Which pressure gives H5C9Cl (P-1) the desired band gap

Target: a band gap of 0.97 eV for H5C9Cl (P-1), within 0.02 eV. Setting: pressure. Method: LDA in GPAW. The crystal structures were relaxed with r2SCAN+D3(BJ) beforehand. Calculations are available only at 0, 2, 4 and 6 GPa.

We start at 0 GPa. This gives 1.12 eV.

The search began at an end of the available settings. That result exceeds the target. The next candidate is 4 GPa, on the only side left. It yields 0.81 eV.

The last two runs suggest, by a straight line, about 1.9 GPa. The closest setting we can use is 2 GPa. It yields 0.97 eV.

It matches the target of 0.97 eV within the tolerance. No further runs are needed.